At what pressure does the change in volume per atom of LuYN2 (P-3m1) come to -2.08 %, within 0.30 %? Calculations with optB88-vdW in VASP answer this. The available settings are limited to 4, 8, 12 and 16 GPa.

The first run, at 12 GPa, gives -5.96 %. Since the value is too low and one run shows no direction, we add a run at 8 GPa. It comes out at -4.17 %. A straight line through the last two runs reaches the target at about 3.3 GPa. The nearest setting available is 4 GPa, which gives -2.20 %. This lies within the tolerance around the target of -2.08 %, and the search stops after three runs.